### Crystals of two elements with a given Fermi velocity

Which of 11 crystals of two elements has a Fermi velocity of 4.0 ×10⁵ m/s, within 0.3 ×10⁵ m/s? The Fermi velocity is calculated for one candidate at a time with PBE+SOC in VASP 6.6.1. The crystal structures were relaxed beforehand with PBEsol.

The table lists the known mean atomic mass of every candidate.

```
candidate   structure  mean atomic mass (u)
HfN         rock salt                    96
CuPt         I4_1/amd                   129
NbN         rock salt                    53
SiGe2          I4/mmm                    58
SnC         rock salt                    65
PtRh         I4_1/amd                   149
LuPd3      Cu3Au type                   124
ZrHf3            Pmm2                   157
ZrN         rock salt                    53
Zr3Sn           Fm-3m                    98
VW3              Cmmm                   151
```

For crystals of two elements, earlier results indicate that the Fermi velocity mostly falls as the mean atomic mass rises: a higher mean atomic mass usually means a lower Fermi velocity. This informs the selection.

1. PtRh is taken first and gives 3.4 ×10⁵ m/s.
2. To raise the result, CuPt, with a lower mean atomic mass of 129 u, is calculated next: 2.5 ×10⁵ m/s.
3. With CuPt the result moved away from the target, so mean atomic mass is an imperfect guide. Since the value is too low, LuPd3 follows, with its lower mean atomic mass of 124 u. The result is 4.1 ×10⁵ m/s.

It is thus the crystal sought, found after three runs.